The task is to find the share of Ca replaced by Mg at which CaO (rock salt) has a volume per atom of 9.43 Å³, within 0.20 Å³. Calculations with PBE, run in VASP 6.6.1, provide the answer. The available runs cover 0, 25, 50, 75 and 100 % and nothing in between.

Starting from 25 %, the calculation gives 13.22 Å³. The value is above the target. One point gives no direction, so we try 0 % next and get 14.16 Å³. Since the result moved away from the target, the next run is at 50 %, on the opposite side. It returns 12.16 Å³. Since the last step helped but fell short, the next run is at 100 %, further in the same direction. It returns 9.57 Å³. With the target reached within the tolerance, no further runs are needed. In total the search took four runs.